At which biaxial strain in the (0001) plane does the band gap of AlInO3 (R3c) reach 2.292 eV, within 0.020 eV? PBEsol calculations in VASP 6.6.1 answer this. Runs are possible at -2, -1, 0, +1 and +2 %, and at no other setting.

The search begins at 0 %, which gives 2.395 eV. Since the value is too high and the direction unknown, we add a run at +2 %. It returns 2.184 eV. A linear estimate puts the target at about +1.0 %. The closest available setting is +1 %, which yields 2.299 eV. This matches the target 2.292 eV within the tolerance, so no further run is needed. The search uses three runs.